The goal is a crystal with a bulk modulus of 295.62 GPa, within 8.00 GPa. The candidates are 16 crystals that contain niobium. We compute them one after another with PET-OMat-S in UPET 0.3.1.

The following table lists the formation energy of every candidate from earlier calculations.

| candidate | structure | formation energy (eV/atom) |
|---|---|---|
| Nb3Co3SiGe2 | P-62m | -0.473 |
| TaNb3 | Fm-3m | 0.002 |
| TaNb2CN2 | Amm2 | -0.915 |
| Nb5P6 | P6_3/mcm | -0.654 |
| Ti4Nb4Si5Ge3 | Pm | -0.396 |
| Ta3Nb2VN6 | P31m | -1.126 |
| NbAl6W | C2/m | -0.281 |
| TaNb3B4 | Pm-3m | -0.619 |
| NbPtIrW5 | Pmm2 | -0.056 |
| TaNb5N6 | Amm2 | -1.156 |
| NbAl5 | P6_322 | -0.220 |
| Nb4MoCN4 | R3m | -0.695 |
| NbCrN2 | Fd-3m | -0.686 |
| NbWSi | P-62m | -0.417 |
| Nb5CN4 | I4/m | -0.884 |
| HfTaNb2N4 | P4mm | -1.175 |

Earlier results for crystals that contain niobium show that a higher formation energy mostly goes with a lower bulk modulus. This trend guides the choice of candidates.

We compute Nb5P6 first and obtain 115.58 GPa. The value lies below the target, so we move to a lower formation energy. TaNb5N6 has -1.156 eV/atom and gives 321.31 GPa. By a linear estimate, the target corresponds to a formation energy of about -1.093 eV/atom. Ta3Nb2VN6, at -1.126 eV/atom, is the nearest remaining choice. It yields 297.12 GPa. It matches 295.62 GPa within the tolerance. The search ends after three runs.